The question taken up next concerns KLaSn2O6 (I-42m): which biaxial strain in the (001) plane gives it a minimum direct gap of 1.52 eV, to within 0.02 eV? It is settled by calculations with PBEsol+D3 in SIESTA. Calculations are available at -2.25, -1.5, -0.75 and 0 % and at no other settings.

The search opens with a run at 0 %, which gives 1.38 eV.
Since the first run sat at a limit of the range and undershot, the remaining candidates all lie on one side. Of these, -0.75 % comes next, with a result of 1.48 eV.
Since the value moved towards the target without getting there, -2.25 %, further in the same direction, is tried next and gives 1.67 eV.
With the target between the values at -2.25 % and -0.75 %, the next setting is -1.5 %, lying between these two. The result is 1.57 eV.
No available setting meets the target of 1.52 eV within the tolerance. It lies between the results for -1.5 % and -0.75 %, which are neighbours, and the nearer one is -0.75 %, giving 1.48 eV. Joining the two results by a straight line gives about -1.08 %.